## Finding the right biaxial strain in the (0001) plane for a chosen volume per atom in Sc2Ge2Te5 (P-3m1)

The task is to find the biaxial strain in the (0001) plane at which Sc2Ge2Te5 (P-3m1) has a volume per atom of 28.9 Å³, within 0.1 Å³, using rev-vdW-DF2 calculations in VASP 6.6.1. Not every setting is open to calculation. Runs can be carried out at 0, +1, +2 and +3 % only.

To begin with, a calculation at 0 % yields 28.5 Å³. It is well established that stretching a crystal usually gives it more volume. Given that the current value is too low, +2 % is the natural next choice, and it yields 29.3 Å³.

Drawing a straight line through the last two results points to roughly +1.0 %. The closest setting on offer, +1 %, yields 28.9 Å³. This lands close enough to the target of 28.9 Å³, and the search stops there.